### Search over pressure for a chosen density of KBiO2 (R-3m)

A density of 7.419 g/cm³, within 0.050 g/cm³, is targeted for KBiO2 (R-3m) by varying the pressure. All runs were made in UPET with PET-MAD-S 1.6. Runs can only be performed at the following settings: 0, 5, 10 and 15 GPa.

Starting at 0 GPa, the result is 6.688 g/cm³.

The value so far is too low. Since pressure raises the density, the next run uses 10 GPa, which gives 7.447 g/cm³. The result is close enough to the target of 7.419 g/cm³, and two runs were needed in total.